Which strain along [0001] under uniaxial stress gives GaAgO2 (R-3m) the volume per atom we want?

At which strain along [0001] under uniaxial stress does the volume per atom of GaAgO2 (R-3m) reach 12.089 Å³, to within 0.008 Å³? Calculations with r2SCAN in VASP can answer that. The search is confined to -0.8, 0, +0.8 and +1.6 %, as these are the only settings at which runs can be made.

The search opens at 0 %, with a result of 12.031 Å³. It is well established that stretching a crystal usually gives it more volume. Given that the current value is too low, +0.8 % is the natural next choice, and it yields 12.085 Å³. This run at +0.8 % gives 12.085 Å³, close enough to 12.089 Å³. The search took two runs.